**Picking a crystal by its transverse speed of sound from crystals that contain titanium**

Task: among 12 crystals that contain titanium, find one with a transverse speed of sound of 2.133 km/s ± 0.080 km/s. Each candidate is calculated separately with PBE in GPAW. The volume per atom of each candidate is known from earlier calculations:

\begin{tabular}{lrr}
\hline
candidate & structure & volume per atom (Å³) \\
\hline
TiAl & P4/mmm & 16.2 \\
TiCo & CsCl type & 13.3 \\
TiAs & NiAs type & 17.8 \\
TiO2 & rutile & 10.7 \\
SrTi2PbO6 & Fm-3m & 12.4 \\
TiAlRu2 & Heusler & 14.1 \\
Ti2AlGa & Pmmm & 16.0 \\
HfTiC2 & P4/mmm & 11.5 \\
TiN & rock salt & 9.6 \\
Ti3Ag & Cu3Au type & 17.1 \\
Ba2ZrTiO6 & P4mm & 14.3 \\
BaSrHfTiO6 & F-43m & 13.6 \\
\hline
\end{tabular}

The volume per atom serves as a guide here, since earlier results for crystals that contain titanium show that a larger volume per atom mostly comes with a lower transverse speed of sound. BaSrHfTiO6 comes first and gives 3.852 km/s. The value exceeds the target, so the next candidate has a larger volume per atom. Ti3Ag, at 17.1 Å³, gives 2.159 km/s. This crystal is the one sought, and the search ends here.